**Search for a target surface energy among films that contain strontium**

This record addresses the following question: which of 9 films that contain strontium has a surface energy of 0.61 J/m², within 0.03 J/m²? The surface energy is calculated for one candidate at a time with PET-OMAD-S in UPET 0.3.1.

The mean nearest-neighbour distance of each candidate is known from earlier calculations and is listed below.

```
candidate	crystal structure	film	mean nearest-neighbour distance (Å)
Sr2HfO4(010)	Pbam	15.5 Å	2.1715
SrCu2Sb2(100)	P4/nmm	4.5 Å	2.6555
SrPd2Ge2(100)	I4/mmm	6.5 Å	2.6011
SrLi4P2(10-10)	R-3m	3.7 Å	2.4205
Sr2PdO3(010)	Immm	8.0 Å	2.1612
SrCaF4(11-20)	R-3m	7.9 Å	2.3130
SrMg(110)	CsCl type	8.9 Å	3.5039
SrPtAs(11-20)	P6_3/mmc	4.2 Å	2.6101
SrHfO3(100)	I4/mcm	8.7 Å	2.1014
```

For films that contain strontium, earlier results indicate that mean nearest-neighbour distance and surface energy mostly move in opposite directions. Candidates with a larger mean nearest-neighbour distance are therefore expected to have a lower surface energy.

For SrHfO3(100), the first crystal calculated, the surface energy is 1.29 J/m². The value is above the target. Next comes a crystal with a larger mean nearest-neighbour distance: SrPtAs(11-20), at 2.6101 Å. Its result is 0.83 J/m². As the result exceeds the target, the next candidate should have a larger mean nearest-neighbour distance. SrCu2Sb2(100), with 2.6555 Å, yields 0.60 J/m². The search therefore ends with this crystal, having required three runs in total.